The search covers 11 crystals of three elements and seeks a maximum zone-centre phonon frequency without LO shift of 227 cm⁻¹, within 6 cm⁻¹. Each step is one SevenNet-l3i5 calculation in SevenNet 0.13.0. For all candidates, the mean atomic mass is already available:

| candidate | mean atomic mass (u) |
|---|---|
| YInP2 (P4/mmm) | 66.4 |
| MgZnTe2 (P3m1) | 86.2 |
| FeNiW6 (Pm-3) | 152.2 |
| Mn3Fe9Co4 (Pmmm) | 56.4 |
| KPbF3 (cubic perovskite) | 60.7 |
| SrCd2F6 (P-3m1) | 47.4 |
| Ga3Sb2P (Imm2) | 80.6 |
| Sn5TeS4 (I4/m) | 84.9 |
| SnClF (P4/nmm) | 57.7 |
| MgSiAs2 (I-42d) | 50.6 |
| LiAlO2 (P6_3/mmc) | 16.5 |

For crystals of three elements, a higher mean atomic mass has mostly gone with a lower maximum zone-centre phonon frequency without LO shift in earlier results, and the choice follows this.

Mn3Fe9Co4 is calculated first and gives 309 cm⁻¹. The value exceeds the target, so the choice moves to a higher mean atomic mass. YInP2 (66.4 u) gives 271 cm⁻¹. A straight line through the last two results puts the target at a mean atomic mass of about 78.0 u. Of those left, Ga3Sb2P (80.6 u) is nearest and gives 311 cm⁻¹. Ga3Sb2P moved the result away from the target, against the rule of thumb. So mean atomic mass is not all that counts. The search continues. To lower the result, the next crystal has a higher mean atomic mass: MgZnTe2, 86.2 u, giving 230 cm⁻¹. The search is over: this is the crystal sought. Total: four runs.